The volume per atom of Pb6Te5O (C2/m) should come to 33.074 Å³, within 0.100 Å³. The biaxial strain in the (001) plane that achieves this is sought with PET-OMat-S in UPET 0.3.1. Runs are possible only at -2.4, -1.2, 0, +1.2 and +2.4 %.

The first run, at 0 %, gives 33.677 Å³. Current value: too high. It is known that stretching a crystal usually gives it more volume. Accordingly, -1.2 % comes next and gives 33.098 Å³. That meets the target: -1.2 %, with 33.098 Å³, after two runs.